# Finding the biaxial strain in the (001) plane that gives Al3Ni9C (P4/mmm) a target mean nearest-neighbour distance

The task is to find the biaxial strain in the (001) plane at which Al3Ni9C (P4/mmm) has a mean nearest-neighbour distance of 2.2420 Å, within 0.0004 Å. Calculations with PBE in VASP 6.6.1 provide the answer. You can run the calculation only at -2.4, -1.2, 0, +1.2 and +2.4 %.

Run one uses +2.4 % and returns 2.2428 Å. The current value is too high. From physics we know that stretching a crystal usually moves its atoms apart, so 0 % is the sensible next choice. It yields 2.2385 Å. With the target bracketed by 0 % and +2.4 %, you choose +1.2 % between them and obtain 2.2406 Å. None of the available settings works. The results for +1.2 % and +2.4 % enclose the target of 2.2420 Å, and both lie outside the tolerance. Of the two, +2.4 % comes closest with 2.2428 Å. A linear estimate places the target at about +2.0 %.